Our goal was a strain normal to the plane of -0.7 %, within 0.1 %, for Ta2VC3 (Immm). The question was which biaxial strain in the (100) plane gave this, and we found out by calculation with PBEsol in VASP 6.6.1. We restricted ourselves to -2.4, -1.2, +1.2 and +2.4 %, because no calculations could be carried out at any other setting.

At -1.2 %, the first calculation gave 0.8 %. We were too high at this stage. Since a crystal that is stretched in a plane usually gets thinner across it, we moved to +1.2 %, on the side that should correct this. That run gave -0.7 %. The value lay within the tolerance, and the search was complete after two runs.